A target effective electron mass among crystals that contain aluminium

This search goes through 9 crystals that contain aluminium for an effective electron mass of 0.102 mₑ, within 0.010 mₑ. LDA calculations in GPAW 26.7.0 treat one candidate at a time.

Earlier calculations give the minimum direct gap of each candidate:

| candidate | structure | minimum direct gap (eV) |
|---|---|---|
| Al2SbAs | P-4m2 | 0.66 |
| ZnAlCuSe3 | Cm | 0.64 |
| InAlSb2 | P-4m2 | 0.61 |
| YAlO3 | P3m1 | 3.29 |
| AlGaInP3 | P3m1 | 1.11 |
| LuAlGa2S6 | R3 | 1.13 |
| Al2GaAs3 | I-4m2 | 1.25 |
| AlGaIn2O6 | P-6m2 | 2.24 |
| Al4As3P | Pmm2 | 1.28 |

For crystals that contain aluminium, earlier results link a larger minimum direct gap to a larger effective electron mass in most cases, which helps pick the next candidate.

The search starts with LuAlGa2S6, which gives 0.365 mₑ. That is too high, so the next candidate has a smaller minimum direct gap: InAlSb2, at 0.61 eV. It gives 0.046 mₑ. A linear estimate from the last two results gives a minimum direct gap of about 0.70 eV. The closest remaining candidate is Al2SbAs, with 0.66 eV. It gives 0.141 mₑ. Above the target. ZnAlCuSe3 has a smaller minimum direct gap, 0.64 eV, and gives 0.098 mₑ. The result lies within the tolerance, so this is the crystal being sought.